Value of biaxial strain in the (0001) plane giving a required maximum zone-centre phonon frequency without LO shift for SiO2 (P3_121)

At which biaxial strain in the (0001) plane does the maximum zone-centre phonon frequency without LO shift of SiO2 (P3_121) reach 1184.94 cm⁻¹, within 0.60 cm⁻¹? Calculations with non-SCC DFTB in DFTB+ answer this. No settings other than 0, +0.75, +1.5 and +2.25 % are available for runs.

A first run at 0 % yields 1177.80 cm⁻¹. Run one, at the limit of the range, gave too low a value, which leaves the settings on one side. Of these, +1.5 % is next and yields 1185.22 cm⁻¹. The result is within the tolerance, and the search stops. Exactly 1184.94 cm⁻¹ lies at about +1.443 %, by interpolation between runs.